# Biaxial strain in the (001) plane as a control on the density of Zr2Ge2SnC (I-4m2)

I now ask what biaxial strain in the (001) plane brings the density of Zr2Ge2SnC (I-4m2) to 5.218 g/cm³, allowing a tolerance of 0.007 g/cm³. To find out, I carried out a series of LAK calculations in VASP. The available data are limited to the settings -4.5, -3, -1.5 and 0 %.

The run at 0 %, with which I began, gives 5.118 g/cm³.

It is known that stretching a crystal usually lowers its density. With the current value too low, this points me towards -3 %, where the result is 5.219 g/cm³.

With this result inside the tolerance, no further runs are needed. The search took two runs.